Which of 13 crystals of space group C222 reaches a maximum zone-centre phonon frequency without LO shift of 417.5 cm⁻¹, within 4.0 cm⁻¹? To answer this, I computed the maximum zone-centre phonon frequency without LO shift of one candidate at a time with GFN1-xTB in tblite 0.8.0.

Table 1 lists the volume per atom of each candidate, taken from earlier calculations.

| candidate | volume per atom (Å³) |
|---|---|
| Si2Ge3Sn | 24.4 |
| In6P5N | 24.9 |
| ZrTi3S8 | 20.5 |
| ZrTi3Se8 | 22.9 |
| AlGa5As6 | 23.6 |
| Al6AsP5 | 21.4 |
| In3AsP2 | 27.0 |
| Al4Ga2As4PN | 20.2 |
| In6AsP5 | 26.8 |
| NbSi4Ge6Sn | 23.3 |
| Al5InP6 | 22.3 |
| Al6P5N | 19.9 |
| Al6SbAsP4 | 21.9 |

Earlier results for crystals of space group C222 show that those with a larger volume per atom mostly have a lower maximum zone-centre phonon frequency without LO shift. I used this trend to guide the choice of candidates.

I started the search with Si2Ge3Sn, whose maximum zone-centre phonon frequency without LO shift came out as 344.0 cm⁻¹.

This is too low, so I turned to a crystal with a smaller volume per atom: ZrTi3S8, whose volume per atom is 20.5 Å³. It gave 407.6 cm⁻¹.

A linear estimate from the last two results places the target near a volume per atom of 19.9 Å³. The nearest remaining candidate is Al6P5N, with 19.9 Å³, which gave 424.8 cm⁻¹.

Drawing a straight line through the two most recent points, I expect the target at a volume per atom of roughly 20.2 Å³. I therefore calculated Al4Ga2As4PN, whose volume per atom of 20.2 Å³ is the closest left, and obtained 418.0 cm⁻¹.

This agrees with 417.5 cm⁻¹ within the tolerance, so no further candidates needed to be examined.